The question is which of 10 crystals of three elements has a volume per atom of 16.848 Å³, within 0.800 Å³. We calculate the volume per atom one candidate at a time, with r2SCAN in the unnamed plane-wave code. We already know the mean atomic mass of all candidates, as follows.

```
candidate	mean atomic mass (u)
BiAsSe (Pnma)	121.0
Ca2Ga2O5 (Ima2)	33.3
Sc2GaN3 (Cmc2_1)	33.6
NbV2As (Ama2)	67.4
Sn6Te5Se (C2/m)	119.1
K3MoI6 (Fm-3m)	97.5
Sc3ZnO (Pm-3m)	43.2
CaPt2P2 (I4/mmm)	98.4
LiWO3 (R-3c)	47.8
ZnFeO2 (P4/mmm)	38.3
```

Among crystals of three elements, a higher mean atomic mass has mostly gone with a larger volume per atom in earlier results. We use this to decide which candidate to try. We start with K3MoI6, which gives 45.318 Å³. The result exceeds the target. Next comes Ca2Ga2O5, with a lower mean atomic mass of 33.3 u, and it gives 12.076 Å³. From a linear estimate based on the last two results, the target lies at a mean atomic mass of about 42.5 u. The nearest remaining candidate, Sc3ZnO with 43.2 u, gives 16.415 Å³. This is the crystal we were looking for, and the search ends here.